The minimum direct gap of crystals that contain boron: finding a match to a target

With PBE in FLEUR, the minimum direct gap of 10 crystals that contain boron is calculated in turn to find one within 0.100 eV of 3.017 eV. These calculations use structures previously relaxed with PBEsol. The mean atomic mass of each candidate is already known:

| candidate | mean atomic mass (u) |
|---|---|
| AlBAs2 (P-4m2) | 46.91 |
| InBN2 (R-3m) | 38.41 |
| B2PN (P3m1) | 16.65 |
| BN (NiAs type) | 12.41 |
| AlBP2 (P-4m2) | 24.93 |
| ScB3N4 (P-43m) | 16.68 |
| AlBN2 (P-4m2) | 16.45 |
| AlBP2 (R3m) | 24.93 |
| Sc2BN3 (Immm) | 23.79 |
| AlB3P2N2 (P3m1) | 18.67 |

In earlier results for crystals that contain boron, mean atomic mass and minimum direct gap mostly move in opposite directions, a higher mean atomic mass coming with lower values of minimum direct gap. The next candidate is chosen accordingly.

The first candidate is AlBAs2, with a minimum direct gap of 0.687 eV. That is too low, so a crystal with a lower mean atomic mass comes next: AlBP2 (P-4m2), with 24.93 u. It gives 0.713 eV. The value is too low, so BN is tried next for its lower mean atomic mass of 12.41 u. It gives 5.255 eV. Linear estimate from the last two results: a mean atomic mass of about 18.58 u. Next is AlB3P2N2, nearest at 18.67 u, giving 0.744 eV. The last two results, joined by a straight line, suggest a mean atomic mass of about 15.52 u. Among the rest, AlBN2 (16.45 u) is nearest. It gives 3.064 eV. Being close enough to 3.017 eV, this crystal ends the search.